# Target mean nearest-neighbour distance among crystals that contain oxygen

Target: a mean nearest-neighbour distance of 2.318 Å ± 0.020 Å, sought among 12 crystals that contain oxygen. Each candidate is a separate PBE calculation in VASP 6.6.1. Known values of mean atomic mass for all candidates:

| candidate | mean atomic mass (u) |
|---|---|
| Lu4Se3O3 (Cm) | 98.5 |
| Zr2TiPb3O9 (Amm2) | 66.4 |
| Mg2ZnCd3O6 (C2/m) | 45.6 |
| HfWSi4Sn2O16 (P-4m2) | 40.3 |
| Zn2CdSnO4 (P1) | 53.2 |
| ZrSiGe2O8 (Pmmm) | 32.7 |
| Mg2HgO3 (Immm) | 49.5 |
| TiNb2WO8 (Pm) | 45.5 |
| HfSn2Pb3O9 (P4/mmm) | 78.8 |
| TaIr3O8 (Cmmm) | 73.8 |
| Rb3NaO12 (I-42m) | 29.5 |
| BaSrHfNbO6 (Pmmm) | 59.2 |

The choice was guided by earlier results for crystals that contain oxygen: where the mean atomic mass is higher, the mean nearest-neighbour distance is mostly larger as well.

First candidate: ZrSiGe2O8, 1.885 Å. To bring the value up, a candidate with a higher mean atomic mass is needed. TaIr3O8, whose mean atomic mass is 73.8 u, gives 1.999 Å. Too low. Moving to a higher mean atomic mass, the search takes Lu4Se3O3, at 98.5 u, which returns 2.311 Å. This crystal is therefore the one sought, and the search ends here.